In this example we search 8 crystals that contain tellurium for a maximum zone-centre phonon frequency without LO shift of 207.3 cm⁻¹, allowing 5.0 cm⁻¹, and we calculate the maximum zone-centre phonon frequency without LO shift of one candidate at a time with PBE+D4 in VASP. The table below gives the volume per atom of every candidate, taken from earlier calculations.

\begin{tabular}{lrr}
\hline
candidate & structure & volume per atom (Å³) \\
\hline
Cd2TeS & P3m1 & 29.714 \\
Cd2TeSe & P-4m2 & 31.544 \\
Bi2Te3 & R-3m & 33.601 \\
HgTe & zinc blende & 35.080 \\
Sb2Te3 & R-3m & 31.424 \\
Zn2TeSe & P-4m2 & 25.409 \\
Ga2SiTe & P3m1 & 25.322 \\
Hg2TeSe & P-4m2 & 32.291 \\
\hline
\end{tabular}

For crystals that contain tellurium, earlier results suggest that the volume per atom and the maximum zone-centre phonon frequency without LO shift tend to move in opposite directions: a larger volume per atom mostly comes with a lower maximum zone-centre phonon frequency without LO shift. This helps us choose among the candidates.

For the first candidate, Ga2SiTe, the maximum zone-centre phonon frequency without LO shift comes to 378.5 cm⁻¹. As the last result is too high, we pick Hg2TeSe, whose volume per atom of 32.291 Å³ is larger, and find 149.1 cm⁻¹. By a linear estimate from the last two results, the target should lie at a volume per atom of about 30.523 Å³. The candidate left that comes nearest is Cd2TeS, with 29.714 Å³, and its result is 256.3 cm⁻¹. If we draw a straight line through the last two results, the target falls at a volume per atom of roughly 30.892 Å³. The closest remaining candidate is Sb2Te3, at 31.424 Å³, which yields 167.5 cm⁻¹. At this point the search can go no further. The rule we have followed, together with what the calculations have shown, puts the volume per atom of the wanted crystal somewhere between 29.714 Å³ and 31.424 Å³, yet none of the remaining candidates lies there. Of everything computed in the four runs, the value for Sb2Te3 came closest, at 167.5 cm⁻¹.